The task is to find the biaxial strain in the (001) plane at which TiCd (P4/nmm) has a volume per atom of 18.815 Å³, within 0.020 Å³. Calculations with rev-vdW-DF2, run in VASP 6.6.1, provide the answer. The available runs cover 0, +1, +2 and +3 % and nothing in between.

The first run, at 0 %, gives 18.640 Å³. So far the result is too low, and stretching a crystal usually gives it more volume. That points the search toward +2 %, where the value becomes 18.959 Å³. A straight line through the last two runs reaches the target at about +1.1 %. The nearest available setting is +1 %, which gives 18.824 Å³. This result falls inside the tolerance, and the search stops here.